Here we search 12 crystals with the zinc-blende structure for one with a lattice parameter a of 5.875 Å, with a tolerance of 0.070 Å. Each step is a revPBE calculation in GPAW 26.7.0 for a single candidate. The table below gives the mean atomic mass of each candidate, which we know beforehand.

```json
[
  {"candidate": "GaSb", "mean atomic mass (u)": 95.74},
  {"candidate": "YTe", "mean atomic mass (u)": 108.25},
  {"candidate": "GaBi", "mean atomic mass (u)": 139.35},
  {"candidate": "SnC", "mean atomic mass (u)": 65.36},
  {"candidate": "InP", "mean atomic mass (u)": 72.90},
  {"candidate": "GaP", "mean atomic mass (u)": 50.35},
  {"candidate": "MgO", "mean atomic mass (u)": 20.15},
  {"candidate": "GaAs", "mean atomic mass (u)": 72.32},
  {"candidate": "TaGe", "mean atomic mass (u)": 126.79},
  {"candidate": "GeSn", "mean atomic mass (u)": 95.67},
  {"candidate": "InAs", "mean atomic mass (u)": 94.87},
  {"candidate": "GaN", "mean atomic mass (u)": 41.87}
]
```

Among crystals with the zinc-blende structure, earlier results show that the lattice parameter a is mostly larger when the mean atomic mass is higher. This guides our choice of candidate. First up is YTe, for which we obtain 6.905 Å. To bring the value down toward the target, we try SnC, with a lower mean atomic mass of 65.36 u. The result is 5.106 Å. If the mean atomic mass and the result were linked by a straight line, the target would sit at about 83.69 u. We choose InP, whose mean atomic mass of 72.90 u is closest, and get 5.992 Å. From a linear estimate through the last two points, the target lay near a mean atomic mass of 71.90 u. The nearest candidate left was GaAs, with 72.32 u. Its result was 5.807 Å. This is within the tolerance of the target, so this crystal is the one we were looking for.